Screening crystals of space group I4/mcm for a chosen value of band gap

I looked for a crystal among 8 crystals of space group I4/mcm whose band gap is 1.39 eV, allowing 0.08 eV either way, using G0W0@PBE in VASP 6.6.1 on one candidate at a time. Before these calculations I relaxed the structures with r2SCAN.

The candidates and their mean atomic masses, which are already known:

```
candidate  mean atomic mass (u)
YTlTe2                      137
GaTlTe2                     132
ScAlO3                       24
YTlSe2                      113
AlInO3                       38
GaTlS2                       85
InTlSe2                     119
SrTiO3                       37
```

In earlier results for crystals of space group I4/mcm, the mean atomic mass and the band gap mostly move in opposite directions, with a higher mean atomic mass usually meaning a smaller band gap. This guides my choice.

1. For AlInO3, the first candidate, I get 1.87 eV.
2. To bring the value down I go to a higher mean atomic mass: GaTlS2 at 85 u gives 1.42 eV.

This is the crystal I was looking for.